The question is at which strain along [100] under uniaxial stress the mean nearest-neighbour distance of Ba2HfTiO6 (P4/mmm) comes to 2.148 Å, within 0.002 Å. It is settled by r2SCAN+D3(BJ) calculations run in the unnamed plane-wave code. The settings open to us are limited to -3.6, -2.4, -1.2 and 0 %.

Run one is at -2.4 % and gives 2.157 Å. Current result too high, and stretching a crystal usually moves its atoms apart, so the search moves to -3.6 %. Result: 2.147 Å. This is within the tolerance, so the search ends.